Adjusting biaxial strain in the (11-20) plane to reach a chosen band gap in La2O3 (P-3m1)

This search varies the biaxial strain in the (11-20) plane for La2O3 (P-3m1). The target band gap is 3.716 eV, within 0.010 eV. Each run is a calculation with PBE in FLEUR. The structures used here come from a relaxation with PBEsol. That step came first. Calculations can be done at -4.5, -3, -1.5 and 0 % and at no other setting.

At 0 %, the first run gives 3.864 eV.
The first run used a setting at one end of the range. Its value was too high. Only settings on one side remain. The next run uses -3 %. It gives 3.720 eV.
The target 3.716 eV is met within the tolerance. The search ends here.